Which share of In replaced by Pb brings the lattice parameter a of In2Ru (P4/mmm) to 4.70 Å? We accept results within 0.01 Å. Each run is done with the unnamed plane-wave code at the HSE06 level. The list of possible settings is fixed: 0, 25, 50, 75 and 100 %. Runs at other settings are not possible.

Starting point: 75 %. This gives 4.66 Å. We are below the target. With one point the direction is unclear, so the next run is at 50 %. It yields 4.62 Å. A straight line through the last two runs reaches the target at about 100 %. The nearest available setting is 100 %, which gives 4.72 Å. The search ends without a match. The target, 4.70 Å, falls between the results for the neighbouring settings 75 % and 100 %. Both miss it by more than the tolerance. 100 % comes closest, at 4.72 Å. Interpolating linearly gives about 92 %.

The table below lists every run described above, in the order it was made.

| share replaced (%) | a (Å) |
|---|---|
| 75 | 4.66 |
| 50 | 4.62 |
| 100 | 4.72 |